## Adjusting thickness of a hydrogen-capped film with (001) faces to reach a target ionisation energy in Sn (diamond)

At which thickness of a hydrogen-capped film with (001) faces does the ionisation energy of Sn (diamond) reach 5.059 eV, within 0.030 eV? We answer this with calculations using LDA in SIESTA. For this question, the set of allowed settings is fixed: 4.9, 6.5, 8.2 and 9.8 Å.

Starting at 6.5 Å, the calculation gives 5.128 eV. Too high. A single run does not say which way to change the setting, so the next run is at 9.8 Å. It gives 4.869 eV. The results at 6.5 Å and 9.8 Å enclose the target. A run at 8.2 Å, between them, gives 5.039 eV. No further runs are needed, because this value is within the tolerance. In total, the search took three runs.